Here's the question: at which pressure does the maximum zone-centre phonon frequency without LO shift of YAl2Si2 (P-3m1) reach 355 cm⁻¹, to within 2 cm⁻¹? We answer it with SevenNet-0 calculations in SevenNet 0.13.0. Before guessing, remember that the setting can only be 0, 2, 4, 6 and 8 GPa, because those are the runs we are able to do.

Our first run is at 0 GPa, and it returns 341 cm⁻¹.

Look at where we started: an end of the range, and the value was already too low. Only one direction is left, so we go to 2 GPa, which gives 354 cm⁻¹.

So 2 GPa is our answer, with 354 cm⁻¹, found in two runs.